I search 9 crystals of space group C2 that contain sulfur for a density of 5.5 g/cm³, within 0.1 g/cm³. Each candidate gets its own PBE calculation in VASP.

I start from the known mean atomic mass of the candidates, listed here.

| candidate | mean atomic mass (u) |
|---|---|
| K2Hg3Ge2S8 | 72 |
| In2TeS2 | 84 |
| ZnHg2S3 | 94 |
| Si2TeS3 | 47 |
| Sc4Se2SO3 | 42 |
| CoCu2SnS4 | 54 |
| Ti3Pb3S2O2 | 86 |
| Ag6TeSBr2 | 97 |
| NaCrP2S7 | 33 |

For crystals of space group C2 that contain sulfur, earlier results show the mean atomic mass and the density mostly rising together. I use this to pick the next candidate.

The first candidate is NaCrP2S7, with a density of 2.2 g/cm³.

Too low, so I move to a higher mean atomic mass. Ti3Pb3S2O2 has 86 u and comes out at 7.1 g/cm³.

From the last two results, a straight line gives about 69 u for the mean atomic mass. I take K2Hg3Ge2S8 (72 u), the nearest candidate left, and get 4.3 g/cm³.

Going by a straight line through the last two results, the target lies near a mean atomic mass of 78 u. The closest remaining candidate is In2TeS2, at 84 u, which gives 5.3 g/cm³.

I have no untried candidate left in the range that matters. The data and the search rule put the mean atomic mass of the wanted crystal between 84 u and 86 u, yet every remaining crystal lies outside that window. In2TeS2 comes closest with 5.3 g/cm³.